# Looking among crystals that contain germanium for a given effective hole mass

I go through 8 crystals that contain germanium one by one, calculating the effective hole mass with rSCAN in VASP, until one is within 0.1 mₑ of 2.3 mₑ. The geometries come from an earlier relaxation with r2SCAN.

I collect the minimum direct gap of each candidate from earlier calculations in the table below.

| candidate | structure | minimum direct gap (eV) |
|---|---|---|
| SiGeP2O | P2_1 | 1.76 |
| Zr3GeO8 | Pmmm | 1.57 |
| SiGeSn2O8 | Pmmm | 2.03 |
| ScGe2SbTe5 | Cm | 0.46 |
| SiGeAs2O | P2_1 | 1.41 |
| HfGeO4 | C2/m | 4.50 |
| SiGe5N8 | R-3m | 2.69 |
| Si14GeSn | P-4m2 | 0.51 |

In earlier results for crystals that contain germanium, minimum direct gaps and effective hole masses mostly rise together, a larger minimum direct gap with a larger effective hole mass. That guides which candidate I try. I begin with SiGeAs2O and get 0.6 mₑ. That is below the target. I move to a larger minimum direct gap and take HfGeO4 (4.50 eV), which gives 2.3 mₑ. This crystal meets the target of 2.3 mₑ, and the search is over.